At which biaxial strain in the (110) plane does the volume per atom of Ru2Bi2O7 (Fd-3m) come to 12.33 Å³, within 0.01 Å³? This was determined from r2SCAN calculations in VASP. Within this study, runs can be made at -1.5, -1, -0.5 and 0 % and at no other setting.

The first run, at 0 %, gives 12.40 Å³. At this stage the result was too high. It is known that stretching a crystal usually gives it more volume, so -1 % was chosen next, giving 12.25 Å³.

At -0.5 %, the setting closest to the linear estimate of -0.47 %, the result is 12.32 Å³. This lies within the tolerance, and the search for 12.33 Å³ ended after three runs.